Crystals of space group Pmm2: selection by effective electron mass

Among 8 crystals of space group Pmm2, one is sought whose effective electron mass equals 0.556 mₑ within 0.030 mₑ. Each candidate is calculated in turn with LAK in VASP. The crystal structures were relaxed beforehand with a different method, r2SCAN. Values of the minimum direct gap for the candidates are known from earlier calculations and are collected below.

```
candidate,minimum direct gap (eV)
Sr2HfPbO6,1.900
Cd8Te7Se,1.216
Sr2HfTiO6,3.252
Li2TaNbO6,3.228
ZnCdHg2Te4,0.440
Zn8Te7Se,1.787
K2NbSbO6,2.469
Ba3HfTi2O9,3.108
```

In earlier results for crystals of space group Pmm2, those with a larger minimum direct gap mostly had a larger effective electron mass. The search relies on this trend when choosing candidates.

The calculation for ZnCdHg2Te4, the first candidate, gives 0.040 mₑ. The value falls short of the target. The next choice is Sr2HfPbO6, which has a larger minimum direct gap of 1.900 eV, and the calculation gives 0.256 mₑ. This is too low, so the next candidate should have a larger minimum direct gap: Ba3HfTi2O9, with 3.108 eV. It gives 0.960 mₑ. A straight line fitted to the previous two results reaches the target at a minimum direct gap of about 2.415 eV. Of those not yet calculated, K2NbSbO6 (2.469 eV) comes nearest and yields 0.271 mₑ. The search ended without a match. Judging from the results so far and the rule that guided the search, the sought crystal should have a minimum direct gap between 2.469 eV and 3.108 eV, but none of the untried candidates falls in that range. The closest result, 0.271 mₑ, belonged to K2NbSbO6.